### Worked example: choosing from crystals that contain indium by volume per atom

Here we search 13 crystals that contain indium for a volume per atom of 22.8 Å³, allowing 0.3 Å³ either way. Every calculation is a PET-OMAD-S run in UPET 0.3.1, made for one candidate before moving on. The mean atomic mass of each candidate is already known and is given in the table below.

| candidate | structure | mean atomic mass (u) |
|---|---|---|
| AlIn4SbAsP3 | P1 | 77.59 |
| InB5P6 | Cm | 29.56 |
| In2Cu2Te3S | C2 | 96.45 |
| InSb | Immm | 118.29 |
| ZnIn4HgS8 | F-43m | 70.12 |
| AlIn5Sb4As2 | Pm | 103.16 |
| Al2InAsP2 | P3m1 | 50.94 |
| Al8InBSb4As6 | Pm | 63.90 |
| Ga3In4BSb8 | P3m1 | 103.33 |
| AlGaInSb3 | P3m1 | 96.13 |
| InCuSe2 | P-4m2 | 84.08 |
| Al3In2As2P3 | R3m | 55.34 |
| Al5InSb6 | P31m | 81.69 |

In earlier results for crystals that contain indium, those with a higher mean atomic mass have mostly had a larger volume per atom, so we choose candidates with this in mind.

The search opens with Al3In2As2P3, which gives 23.3 Å³. Too high, so a lower mean atomic mass is wanted. We take Al2InAsP2 (50.94 u), which yields 22.8 Å³. The search is complete: Al2InAsP2 gives 22.8 Å³, found after two runs.